Finding the share of Ti replaced by Hf at which the lattice parameter a of LiTi2Ag (P4mm) is 2.9360 Å, within 0.0040 Å, took several PET-MAD-S 1.6 calculations in UPET, which I describe below. The settings open to us are 0, 6.25, 12.5 and 25 %, and no other values can be run.

The first run, at 25 %, gave 2.9945 Å. Because the run at the end of the range already gave too high a value, the remaining candidates all lay on one side of it. Of those, 6.25 % was next, and it gave 2.9340 Å.

Since this lies within the tolerance, the search was complete after two runs. An interpolation between the runs puts exactly 2.9360 Å at around 6.87 %.